Target electron affinity within films that contain zinc

Using PBE+D3(BJ) in SIESTA 5.4.2, candidates from 12 films that contain zinc are calculated one after another until one has an electron affinity of 3.86 eV, within 0.04 eV. The structures used here were relaxed with PBE in advance. Known band gap of the candidates, from earlier calculations, is listed below.

```
candidate         crystal structure    film  band gap (eV)
Zn3CdS4(11-20)                 P3m1   9.8 Å           2.43
ZnCd2Te3(100)                 I-4m2   9.1 Å           1.62
MgZnO2(100)                  Pmn2_1   9.9 Å           2.19
MgZnSe2(10-10)               P6_3mc   7.2 Å           1.98
Mg2ZnCdO4(11-20)                R3m   4.7 Å           1.15
Mg2ZnTe2S(11-20)               P3m1   6.5 Å           2.19
Zn4CdTeS4(11-20)                R3m   6.0 Å           2.12
ZnCdTe2(11-20)                 P3m1   4.5 Å           2.73
ZnS(11-20)                      R3m   7.7 Å           2.94
Mg3ZnO4(110)                 P4/mmm  10.7 Å           2.58
ZnSiN2(010)                  Pna2_1   9.5 Å           2.56
Zn2SeS(11-20)                  P3m1   5.9 Å           2.79
```

Guide for films that contain zinc, from earlier results: a larger band gap mostly comes with a smaller electron affinity.

Zn4CdTeS4(11-20) is run first and yields 3.52 eV.

Too low. Next comes ZnCd2Te3(100), with a smaller band gap of 1.62 eV, giving 3.63 eV.

Too low, so next is Mg2ZnCdO4(11-20), with its smaller band gap (1.15 eV). It comes out at 3.88 eV.

That matches the target of 3.86 eV, so this is the crystal sought. The search ends after three runs.